The goal is a formation energy of -0.975 eV/atom, within 0.010 eV/atom, for Hf3P2S3 (P-62m). The setting to adjust is the share of S replaced by Se, and each run uses PBE in GPAW. The settings that can be run are 0, 33.3, 66.7 and 100 %, and nothing in between.

The search begins at 0 %, which gives -1.140 eV/atom.

Since the starting setting was an extreme one and its result came out too low, the search can only move in one direction. Trying 66.7 % gives -0.977 eV/atom. With this, the result is within the tolerance and we stop after two runs.